The aim was to find the biaxial strain in the (001) plane at which the mean nearest-neighbour distance of SnO2 (rutile) reached 2.039 Å, within 0.002 Å. Calculations with PBEsol in Quantum ESPRESSO 7.5 were used to answer this. The workflow allowed runs at -2.4, -1.6, -0.8 and 0 % and at no other settings.

The first run, at -2.4 %, gave 2.024 Å. At this point the result was too low. It is known that stretching a crystal usually moves its atoms apart. The search therefore moved to -0.8 %, which gave 2.054 Å.

A linear estimate from the last two runs put the target at about -1.60 %, so the next run was made at the nearest available setting, -1.6 %. It gave 2.038 Å. This value was accepted as within the tolerance, which ended the search.